Screening crystals of four elements for a target maximum zone-centre phonon frequency without LO shift

This search looks among 13 crystals of four elements for one with a maximum zone-centre phonon frequency without LO shift of 647 cm⁻¹, within 30 cm⁻¹. Candidates are calculated one by one with PBEsol in VASP.

The mean nearest-neighbour distance of every candidate is known from earlier calculations. We list them below.

```
candidate           mean nearest-neighbour distance (Å)
ZnCd3Te2Se2 (P3m1)                                2.640
NbInPb2O6 (Amm2)                                  2.033
Si2GeSnO8 (C2/m)                                  1.825
NaIn3P2Te2 (P-4m2)                                2.677
GaCuTeSe (Cc)                                     2.442
MgCdTeSe (P3m1)                                   2.641
CdHgAsBr (R3m)                                    2.634
CsKMnH6 (F-43m)                                   1.957
Ba2LaSbO6 (R-3)                                   2.194
LuScAl2O6 (Imm2)                                  1.931
In3SbAsP (Imm2)                                   2.640
Sc2GaInN4 (Pmm2)                                  2.192
Na2NbSbO6 (R-3)                                   2.053
```

Earlier results for crystals of four elements show a trend. Those with a larger mean nearest-neighbour distance mostly have a lower maximum zone-centre phonon frequency without LO shift. We use this to guide the choice. We start with LuScAl2O6, which gives 758 cm⁻¹. The value exceeds the target. NbInPb2O6, whose mean nearest-neighbour distance is larger at 2.033 Å, is calculated next. It gives 733 cm⁻¹. A straight line through the last two results puts the target at a mean nearest-neighbour distance of about 2.384 Å. Of the candidates left, GaCuTeSe comes nearest, with 2.442 Å. It gives 229 cm⁻¹. A straight line through the last two points suggests a mean nearest-neighbour distance of about 2.103 Å. The candidate left that comes nearest is Na2NbSbO6, with 2.053 Å. It gives 871 cm⁻¹. The last two results, on a straight line, put the target near 2.189 Å in mean nearest-neighbour distance. The nearest remaining candidate, Sc2GaInN4 (2.192 Å), gives 627 cm⁻¹. The result is close enough to the target of 647 cm⁻¹. This crystal is the answer, found after five runs.